The task is to find the biaxial strain in the (10-10) plane that brings the in-plane stress of GeO2 (P3_221) to −0.75 GPa, within 0.20 GPa. Each run is a PBE calculation in VASP. Runs are available only at -2, -1, +1 and +2 %.

We begin at +1 %. The result is 0.85 GPa. So far the value is too high. We know that more stretching needs more tensile stress. The search therefore moves to −2 %. The result is −1.66 GPa. Fitting a straight line to the last two runs gives about −0.9 %. So the next run is at −1 %. It gives −0.85 GPa. The target is reached at −1 %, with −0.85 GPa. This took three runs.